This memo tracks a search on Ge3SnS4 (Pm). The strain along [100] under uniaxial stress is varied until the volume per atom is 20.76 Å³ within 0.01 Å³. All runs use PBEsol in VASP. The run grid is fixed at -1, -0.5, 0, +0.5 and +1 %. Points between these settings cannot be run.

We begin at -1 % and get 20.60 Å³. The last result was too low. The next step follows because stretching a crystal usually gives it more volume. It is 0 %, which gives 20.71 Å³.

The last two points, joined by a straight line, hit the target near +0.45 %. Next run: +0.5 %. Result: 20.76 Å³. That meets the target of 20.76 Å³ within the tolerance. No further runs are needed.